## Search among crystals of space group Cm for a target minimum optical phonon frequency

Which of 12 crystals of space group Cm has a minimum optical phonon frequency of 19.4 cm⁻¹, within 2.0 cm⁻¹? I calculated the minimum optical phonon frequency with SevenNet-0 in SevenNet 0.13.0, one candidate at a time.

The following table shows, for every candidate, the volume per atom known from earlier calculations.

| candidate | volume per atom (Å³) |
|---|---|
| Cd3Hg3Se2S4 | 27.901 |
| ZnIn4SiN6 | 14.157 |
| Si5Ge3PbC3 | 16.198 |
| AlIn5Sb6 | 35.441 |
| ZnIn4SnN6 | 15.387 |
| In2Se2S | 30.373 |
| Zr2HfNbO8 | 14.440 |
| YAlGa2O6 | 11.965 |
| Hf2Sn2SeS7 | 24.150 |
| LaScTa2O8 | 13.881 |
| Al3SbAsP | 24.259 |
| ZnIn4GeN6 | 14.613 |

I relied on a trend seen in earlier results for crystals of space group Cm: where the volume per atom is larger, the minimum optical phonon frequency mostly falls.

A first run for Si5Ge3PbC3 gives 41.2 cm⁻¹.

Since the result is too high, the next candidate has a larger volume per atom. I chose Hf2Sn2SeS7 (24.150 Å³), which gives 43.3 cm⁻¹.

Here the result for Hf2Sn2SeS7 went against the rule of thumb, away from the target. Since the volume per atom does not settle it, the search continues. Since the result is too high, the next candidate has a larger volume per atom. I chose Cd3Hg3Se2S4 (27.901 Å³), which gives 18.9 cm⁻¹.

So this is the crystal that the search was meant to find, reached after three runs.